Out of 15 films that contain sulfur, one with a work function of 5.88 eV is wanted, within 0.05 eV. The work function of each candidate is calculated separately, with PBE in VASP. From earlier calculations, the mean nearest-neighbour distance is already known for each candidate. The values are as follows.

| candidate | crystal structure | film | mean nearest-neighbour distance (Å) |
|---|---|---|---|
| Ni3S2(10-11) | – | 8 Å, Ni at the surface | 2.223 |
| V2SO3(100) | – | 9 Å, S at the surface | 1.920 |
| ZrSiS(100) | P4/nmm | 8.9 Å | 2.570 |
| Pb6Se5S(010) | C2/m | 6.6 Å | 2.991 |
| Cu4SO3(101) | – | 10 Å, S at the surface | 1.965 |
| RuGeS(100) | Pmn2_1 | 4.5 Å | 2.340 |
| Al2Ni7S6(10-11) | – | 12 Å, Al at the surface | 2.238 |
| Pb5SeS4(100) | Immm | 6.4 Å | 2.916 |
| HoS(110) | rock salt | 3.9 Å | 2.662 |
| CuS(001) | Cmcm | 5.5 Å | 2.207 |
| KNi2S2(101) | I4/mmm | 3.7 Å | 2.347 |
| TiTaS2(100) | Imm2 | 4.9 Å | 2.464 |
| NbPS(001) | Immm | 12.0 Å | 2.463 |
| SnTeS(001) | F-43m | 11.3 Å | 2.695 |
| NiCuTeS(10-10) | – | 7 Å, S at the surface | 2.508 |

The selection is guided by a trend seen in earlier results for films that contain sulfur: a larger mean nearest-neighbour distance mostly comes with a smaller work function.

First, NbPS(001) is calculated, giving 5.07 eV.

Since the value is too low, the next choice is CuS(001), with a smaller mean nearest-neighbour distance of 2.207 Å. The result is 4.88 eV.

The result for CuS(001) moved away from the target, against the rule of thumb, so the mean nearest-neighbour distance does not settle the matter on its own. The search continues. Since the value is too low, the next choice is V2SO3(100), with a smaller mean nearest-neighbour distance of 1.920 Å. The result is 5.88 eV.

This crystal meets the requirement, and the search ends here.